## In search of the right strain along [0001] under uniaxial stress: the mean nearest-neighbour distance of MgSnN2 (R3m)

Calculations with PBE, performed in Quantum ESPRESSO 7.5, are used to locate the strain along [0001] under uniaxial stress at which MgSnN2 (R3m) has a mean nearest-neighbour distance of 2.067 Å, within 0.001 Å. Within this study, a crystal can be computed at 0, +1, +2 and +3 % only.

A first calculation at +2 % yields 2.072 Å. It is well established that stretching a crystal usually moves its atoms apart. As the current result was too high, the setting +1 % was the sensible next choice, and it returned 2.069 Å. On a linear estimate from the last two runs, the target lies near +0.3 %. The nearest setting on offer is 0 %, with a result of 2.066 Å. The result falls within the tolerance, which concludes the search.